Among 11 crystals that contain gallium, we look for a formation energy of -0.503 eV/atom, within 0.070 eV/atom. Calculations with SevenNet-l3i5+D3(BJ) in SevenNet 0.13.0 handle one candidate at a time. The mean nearest-neighbour distance of every candidate is known from previous calculations. Here they are.

| candidate | structure | mean nearest-neighbour distance (Å) |
|---|---|---|
| Ga2TeSe | P-3m1 | 2.514 |
| GaAgSeS | I2_12_12_1 | 2.391 |
| Ga2InSb3 | P6_3mc | 2.679 |
| GaAgTeSe | I2_12_12_1 | 2.548 |
| Al2GaIn3Sb6 | Cm | 2.702 |
| GaAuTeSe | I2_12_12_1 | 2.560 |
| Sc4GaN5 | R-3m | 2.208 |
| GaInTe2 | P-6m2 | 2.691 |
| Y3AlGa2N6 | Cm | 2.015 |
| GaCuTeSe | I2_12_12_1 | 2.462 |
| ScAlGa2O6 | R3 | 1.930 |

For crystals that contain gallium, the mean nearest-neighbour distance and the formation energy tend to rise together. Earlier results show that a larger mean nearest-neighbour distance mostly means a higher formation energy. The search follows that hint. The search opens with ScAlGa2O6. Its formation energy is -2.596 eV/atom. That is too low, so the next candidate should have a larger mean nearest-neighbour distance. The choice is Ga2InSb3, whose mean nearest-neighbour distance is 2.679 Å. It gives -0.052 eV/atom. A straight line through the last two results puts the target at a mean nearest-neighbour distance of about 2.546 Å. Of the candidates left, GaAgTeSe comes nearest, at 2.548 Å. It gives -0.300 eV/atom. The last two results define a straight line. It reaches the target at a mean nearest-neighbour distance of roughly 2.441 Å. GaCuTeSe, at 2.462 Å, is the nearest candidate left, and it gives -0.312 eV/atom. That is too high, so the next candidate should have a smaller mean nearest-neighbour distance. The choice is GaAgSeS, whose mean nearest-neighbour distance is 2.391 Å. It gives -0.484 eV/atom. This crystal is the one the search was looking for.